The question considered here is which of 12 crystals that contain germanium has a mean nearest-neighbour distance of 1.866 Å, within 0.030 Å. The mean nearest-neighbour distance is calculated for one candidate at a time with PBEsol in VASP 6.6.1. The candidates, together with their known mean atomic mass, are as follows:

| candidate | structure | mean atomic mass (u) |
|---|---|---|
| TiGeO4 | Pnc2 | 30.75 |
| Pt3SiGe | Cmcm | 137.19 |
| ZrSi4Ge2C3 | P3m1 | 38.49 |
| Ba2Zr2Ge3O12 | R-3 | 45.63 |
| BaLiAgGeSe4 | I-4 | 80.08 |
| Si2Ge3SnSb8 | Pm | 97.63 |
| HfGe | Cmcm | 125.56 |
| SiGe3O8 | R-3 | 31.16 |
| TaWGe4 | P4/mmm | 109.22 |
| Ag2GeO2 | C2/c | 64.07 |
| TaSi3Ge4 | P-4m2 | 69.47 |
| Si5Ge3Sn2 | R3m | 59.57 |

For crystals that contain germanium, previous results indicate that the mean nearest-neighbour distance is mostly larger where the mean atomic mass is higher. The choice of the next candidate is based on this trend.

Ba2Zr2Ge3O12 is calculated first and gives 1.972 Å. This is too high, so a crystal with a lower mean atomic mass is taken next: SiGe3O8, whose mean atomic mass is 31.16 u. It gives 1.848 Å. The search thus ends with this crystal, whose value matches the target of 1.866 Å within the tolerance.